Our goal is a film height of 3.164 Å for TaPtSeS3 (single layer), within 0.007 Å, and the setting we can change is the biaxial strain in its plane. We find it by running MACE-MPA-0 calculations in MACE. The settings available to us are limited to -2, -1, 0, +1 and +2 %, so the search has to stay within these values.

As a starting point we choose 0 %, and the calculation gives 3.240 Å.

We are too high so far. A single run does not show which way to go, so a second run at +1 % is needed. It gives 3.205 Å.

The last two runs define a straight line, and that line reaches the target near +2.2 %. The closest setting on offer is +2 %. It gives 3.167 Å.

This is within the tolerance, so we stop. In total the search needed three runs.